A search of crystals that contain germanium for a prescribed formation energy

For 13 crystals that contain germanium, the formation energy is not yet known. The crystal that reaches -0.73 eV/atom, within 0.07 eV/atom, is located by calculating the candidates successively with PBE+U in VASP.

Known in advance for all candidates is the mean atomic mass, as listed here:

<table>
<tr><th>candidate</th><th>structure</th><th>mean atomic mass (u)</th></tr>
<tr><td>MnGeO3</td><td>R-3</td><td>35</td></tr>
<tr><td>Gd2LuRu4Ge4</td><td>Immm</td><td>108</td></tr>
<tr><td>GdMn6Ge6</td><td>P6/mmm</td><td>71</td></tr>
<tr><td>SrFe2Ge2O8</td><td>P-3</td><td>36</td></tr>
<tr><td>Na3Eu3GeAs4</td><td>P6_3mc</td><td>82</td></tr>
<tr><td>Cr4GeO7</td><td>P6_3</td><td>33</td></tr>
<tr><td>LiMnGeO4</td><td>P2_1/m</td><td>28</td></tr>
<tr><td>BaNiGeO4</td><td>P2_12_12_1</td><td>48</td></tr>
<tr><td>GdHo2Fe2Ge7</td><td>Amm2</td><td>92</td></tr>
<tr><td>MnNi4GeO8</td><td>F-43m</td><td>35</td></tr>
<tr><td>BaVGe3O9</td><td>P-6c2</td><td>39</td></tr>
<tr><td>ZnCoGeO4</td><td>Pnma</td><td>37</td></tr>
<tr><td>Zn7FeGe4O16</td><td>P-1</td><td>38</td></tr>
</table>

Within crystals that contain germanium, earlier calculations show that a higher formation energy mostly accompanies a higher mean atomic mass. Candidates are chosen with this in mind.

Zn7FeGe4O16 is calculated first and gives -1.89 eV/atom.

As the result falls short of the target, the next candidate should have a higher mean atomic mass. Na3Eu3GeAs4, with 82 u, gives -0.74 eV/atom.

This crystal is the one sought, and the search concludes after two runs.